**Screening crystals of space group C2/m by volume per atom**

Among 11 crystals of space group C2/m, we want one whose volume per atom is 14.68 Å³, within 0.90 Å³. The volume per atom is calculated for each candidate in turn, with PET-OMat-S in UPET.

For reference, the known values of mean atomic mass are:

| candidate | mean atomic mass (u) |
|---|---|
| SnPb4Te3S2 | 139 |
| Na2VF6 | 23 |
| V3CN2 | 32 |
| Nb3Cr2N5 | 45 |
| Ti3Ta2NbC6 | 56 |
| Mn2Fe5Co | 56 |
| GePbBr4 | 100 |
| NiIrSi4 | 61 |
| Si3GeO8 | 24 |
| YGaInP3 | 61 |
| Li2GePbS4 | 53 |

Among crystals of space group C2/m, those with a higher mean atomic mass mostly have a larger volume per atom as well, judging by earlier results. That shapes which candidate we try.

Our first run is on Ti3Ta2NbC6, which gives 10.77 Å³. The result is below target, so a higher mean atomic mass is called for. NiIrSi4 has 61 u and comes out at 14.52 Å³. That matches the target of 14.68 Å³, and the search ends with this crystal.